Candidates: 11 crystals of space group Pm that contain bromine. Wanted: a mean nearest-neighbour distance of 2.534 Å, tolerance 0.010 Å. The mean nearest-neighbour distance is computed candidate by candidate with PBE+D3(BJ) in VASP 6.6.1. The mean atomic mass is already known for every candidate:

```
candidate   mean atomic mass (u)
As2SeSBrCl                    63
Ir2Br3Cl3                     91
Hf2I3Br3                     122
Mg2PbI3Br3                    97
Sb4S4I3Br                     90
NbAlAs2Br2                    72
ScNbP2Br2                     60
TaGaAs2Br2                    93
VInP2Br2                      65
Bi4S4Br3Cl                   103
HfTiAs2Br2                    89
```

The search relies on earlier results for crystals of space group Pm that contain bromine. In these, the mean nearest-neighbour distance is mostly larger where the mean atomic mass is higher.

1. The search starts with As2SeSBrCl, which gives 2.500 Å.
2. The result is below the target. NbAlAs2Br2 has a higher mean atomic mass (72 u) and is tried next. It gives 2.523 Å.
3. That is too low. Next comes a crystal with a higher mean atomic mass: HfTiAs2Br2, at 89 u. It gives 2.588 Å.

End of search. The mean atomic mass of the wanted crystal should be between 72 u and 89 u. That estimate rests on the results and on the search rule. No untried candidate falls in this range. The closest result came from NbAlAs2Br2: 2.523 Å. Total: three runs.